Here is how I looked for the strain along [1-100] under uniaxial stress that brings the band gap of Na3Sb (P6_3/mmc) to 0.329 eV, within 0.006 eV. All runs used LDA in Quantum ESPRESSO. The crystal structures were relaxed with PBEsol before these calculations. The setup allows runs at 0, +1, +2 and +3 %, but not at any other setting.

The run at +2 % came first, with 0.314 eV. Too low, but with only one run I couldn't tell which way to move. A second run at +3 % gave 0.282 eV. Wrong direction. Going to the other side, at +1 %, gave 0.343 eV. Neither of the adjacent settings +1 % and +2 % gets within the tolerance, although 0.329 eV lies between what they give. The best of them is +1 %, with 0.343 eV. By linear interpolation the target would be reached at about +1.5 %, which is not one of the available settings.

All of the runs above are collected here in the order I ran them.

```json
[
  {"strain (%)": 2, "band gap (eV)": 0.314},
  {"strain (%)": 3, "band gap (eV)": 0.282},
  {"strain (%)": 1, "band gap (eV)": 0.343}
]
```